**Which biaxial strain in the (001) plane gives Si2GeSn3N8 (Pm) the wanted density**

I looked for the biaxial strain in the (001) plane that gives Si2GeSn3N8 (Pm) a density of 5.437 g/cm³, allowing 0.020 g/cm³ either way. The calculations use PBEsol in VASP 6.6.1. The available runs cover -2.4, -1.2, 0, +1.2 and +2.4 % and nothing in between.

The first run, at 0 %, gives 5.272 g/cm³. At this point the value was too low, and it is known that stretching a crystal usually lowers its density. Following that, I tried -1.2 %, which gave 5.356 g/cm³. A straight line through the last two runs reaches the target at about -2.4 %. The nearest setting available is -2.4 %, which gives 5.439 g/cm³. That is close enough, so no further runs were needed.